## A search over the biaxial strain in the (0001) plane for the in-plane stress of Ti2Ta2VC5 (R-3m)

Using PET-MAD-S 1.6 as run in UPET 0.3.1, calculations are performed for Ti2Ta2VC5 (R-3m) at several values of the biaxial strain in the (0001) plane until its in-plane stress lies within 0.700 GPa of -5.377 GPa. For this question, the available settings are -1.5, -0.75, +0.75 and +1.5 %. Runs at any setting in between cannot be made.

The search begins at -0.75 %, where the result is -3.277 GPa. So far the value is too high. Since more stretching needs more tensile stress, the next setting should lie on the side that corrects this, and -1.5 % was chosen. It gave -6.790 GPa. No available setting meets the target. The neighbouring settings -1.5 % and -0.75 % give results on either side of -5.377 GPa, but both lie outside the tolerance. Of the two, -1.5 % comes closer, with -6.790 GPa, and a linear interpolation between them places the target at about -1.20 %.